**Tuning the volume per atom of LuNiSb (half-Heusler) through the share of Lu replaced by Y**

Using PET-OMat-S in UPET, we seek the share of Lu replaced by Y for which the volume per atom of LuNiSb (half-Heusler) comes to 20.54 Å³, allowing a tolerance of 0.05 Å³. Because the runs could be performed only at 0, 25, 50, 75 and 100 %, the search for the wanted value is restricted to these settings.

The first run, at 75 %, gives 21.15 Å³.

The value is too high. Because one run cannot indicate the direction, a second one at 50 % is needed, and it gives 20.91 Å³.

A straight line through the last two runs reaches the target at about 11 %. The nearest available setting is 0 %, which gives 20.40 Å³.

The straight line through the two latest points crosses the target at about 14 %, and the nearest available setting, 25 %, yields 20.65 Å³.

Neither 0 % nor 25 % meets the target within the tolerance, even though these neighbouring settings give results on either side of 20.54 Å³. The smaller deviation belongs to 25 %, which gives 20.65 Å³, while a straight line between the two results reaches the target near 14 %.